## Crystals that contain iron: selection by volume per atom

Calculations with MACE-MPA-0 in MACE, made for one candidate at a time, are used to identify which of 12 crystals that contain iron has a volume per atom of 7.9 Å³, within 0.2 Å³.

Each candidate's mean atomic mass, known beforehand, is given in the following table.

| candidate | mean atomic mass (u) |
|---|---|
| CrFe2B3 (Amm2) | 32.69 |
| HfTiFe2H2 (Amm2) | 56.68 |
| Mn5Fe3 (I4/mmm) | 55.28 |
| Fe3Sn (Fm-3m) | 71.56 |
| FeNi4Pd2Pt (P4mm) | 87.32 |
| FeCo2Ni2 (I4/mmm) | 58.22 |
| Fe3Co2Ni (P-3m1) | 57.35 |
| MnFe2PtB4 (Pm) | 50.62 |
| MnFe2Ni7Pt2 (Pmmm) | 80.64 |
| KHf2FeO6 (Amm2) | 54.79 |
| LaTiFePbO6 (F-43m) | 54.58 |
| MnFe4Co3 (P4/mmm) | 56.89 |

For crystals that contain iron, earlier results indicate that the volume per atom is mostly larger where the mean atomic mass is higher. This trend guides the choice.

First in line is MnFe2PtB4. Its calculated volume per atom is 8.6 Å³.

The value is above the target. Moving to a lower mean atomic mass, the search turns to CrFe2B3 (32.69 u), which gives 8.0 Å³.

That crystal meets the target of 7.9 Å³, and the search stops here.